For GaAlN2 (P-4m2), the aim is to find the biaxial strain in the (001) plane at which the mean nearest-neighbour distance comes to 1.924 Å within 0.001 Å. Calculations with RPBE, carried out in ABINIT, settle the matter. At our disposal are runs at the settings -2, -1, 0, +1 and +2 % and at no others, and it is within this set that the answer has to be found.

The first run, at 0 %, gives 1.937 Å. It is known that stretching a crystal usually moves its atoms apart. With the current value too high, this fixes the side on which the search must continue, and the run with -1 % returned 1.930 Å. A linear estimate from the last two results places the target at about -1.9 %, so the next run is made at -2 %, the closest setting available, and gives 1.924 Å. This meets the target 1.924 Å within the tolerance, which concludes the search after three runs.